Among 10 films that contain silicon, the task is to find one with an ionisation energy of 8.1 eV, within 0.1 eV. Candidates were run with PBEsol in Quantum ESPRESSO 7.5, one by one. The table lists the mean nearest-neighbour distance of the candidates, as obtained in earlier calculations.

| candidate | crystal structure | film | mean nearest-neighbour distance (Å) |
|---|---|---|---|
| Y2Si2O7(110) | C2/m | 16.1 Å | 1.74 |
| Si15As2N18(0001) | – | 7 Å, As at the surface | 1.79 |
| TiSiC2(11-20) | P6_3mc | 6.3 Å | 1.86 |
| Si2GeN4(001) | P2_1/m | 13.6 Å | 1.74 |
| SiGePbC(11-20) | R3m | 3.8 Å | 2.04 |
| NbSiC2(10-10) | P6_3mc | 5.5 Å | 1.91 |
| MgSiN2(110) | I-42d | 11.4 Å | 1.81 |
| ZnSiN2(11-20) | R3m | 9.2 Å | 1.76 |
| SiO2(001) | – | 9 Å, O at the surface | 1.59 |
| Y2HfSiO7(010) | Cm | 13.8 Å | 1.85 |

Earlier data on films that contain silicon point the way here. Those with a larger mean nearest-neighbour distance mostly show a lower ionisation energy.

1. Starting with TiSiC2(11-20), the calculated ionisation energy is 4.2 eV.
2. Since the value is too low, the next candidate should have a smaller mean nearest-neighbour distance. That is SiO2(001), at 1.59 Å, and it yields 8.1 eV.

This crystal is the one we were looking for, so the search stops here.